Search among 11 crystals that contain niobium for a density of states near the Fermi level of 1.03 states/eV per atom, within 0.03 states/eV per atom. Each density of states near the Fermi level is calculated separately, with PBE in FLEUR.

Known beforehand: the mean atomic mass of every candidate.

\begin{tabular}{lrr}
\hline
candidate & structure & mean atomic mass (u) \\
\hline
ZrNbC & P3m1 & 65 \\
Nb2C & CdI2 type & 66 \\
NbAl & P4/mmm & 60 \\
NbMo2Si6 & C2/m & 50 \\
Nb2BO & R-3m & 53 \\
NbMo2CN2 & P3m1 & 54 \\
TiNb2C3 & P-3m1 & 45 \\
TiNb3Ru4 & Cmmm & 91 \\
ZrHf2Nb2N5 & R3m & 70 \\
NbSnPb2O6 & Fm-3m & 72 \\
Sr2ZrNbO6 & P4/mmm & 46 \\
\hline
\end{tabular}

The choice rests on earlier results for crystals that contain niobium. In these, the mean atomic mass and the density of states near the Fermi level mostly rise together.

The first candidate is Nb2C. Its density of states near the Fermi level comes out at 0.46 states/eV per atom. Too low. Next comes a crystal with a higher mean atomic mass, TiNb3Ru4 (91 u). Result: 1.04 states/eV per atom. That is close enough to 1.03 states/eV per atom. This crystal is the answer.